Our target is a mean nearest-neighbour distance of 2.428 Å for Al2GaAs2P (P3m1), within 0.001 Å. We vary the biaxial strain in the (0001) plane and calculate each setting with rSCAN in GPAW. We restrict the search to 0, +0.75, +1.5 and +2.25 %, since the setup allows runs at these settings only.

We begin with a run at 0 %, which gives 2.410 Å. The last run leaves the value too low. It is known that stretching a crystal usually moves its atoms apart. Accordingly, the next run takes +1.5 %, giving 2.425 Å. The change goes the right way but does not reach the target yet. A run further on, at +2.25 %, gives 2.428 Å. This falls within the tolerance, which completes the search in three runs.